We want to know at which strain along [11-20] under uniaxial stress the volume per atom of LiNbO3 (R3c) comes to 11.22 Å³, allowing 0.01 Å³ either way. SevenNet-0 calculations in SevenNet 0.13.0 will tell us. Keep in mind that runs exist for 0, +0.8, +1.6 and +2.4 % only.

At 0 %, the first calculation gives 11.14 Å³.
At this point the result is too low, and stretching a crystal usually gives it more volume. The search therefore continues with +0.8 %, which yields 11.18 Å³.
Drawing a straight line through the last two results, we expect the target at about +1.60 %. We run at the closest available setting, +1.6 %, and get 11.22 Å³.
This is within the tolerance, so the search ends here.